## Finding the pressure that gives BaSnO3 (cubic perovskite) a chosen band gap

The aim is to find the pressure at which BaSnO3 (cubic perovskite) has a band gap of 0.75 eV, within 0.04 eV. The runs were made with PBE in the unnamed plane-wave code. For this question the available settings are -2, -1, 0, 1.8, 4.2, 9, 18, 30, 45 and 60 GPa. No other values can be computed.

A first run is made at 0 GPa. It gives 0.48 eV. The value is below the target, and a single run does not show which way to go. A second run at -2 GPa gives 0.30 eV. The value moved away from the target, so the search turns to 1.8 GPa, on the other side, which gives 0.63 eV. A straight line through the last two runs reaches the target at about 3.2 GPa. The nearest available setting is 4.2 GPa, which gives 0.83 eV. The search ends without a match. The target, 0.75 eV, lies between the results of the neighbouring settings 1.8 GPa and 4.2 GPa, and both miss it by more than the tolerance. The nearest is 4.2 GPa at 0.83 eV, and linear interpolation places the target near 3.2 GPa.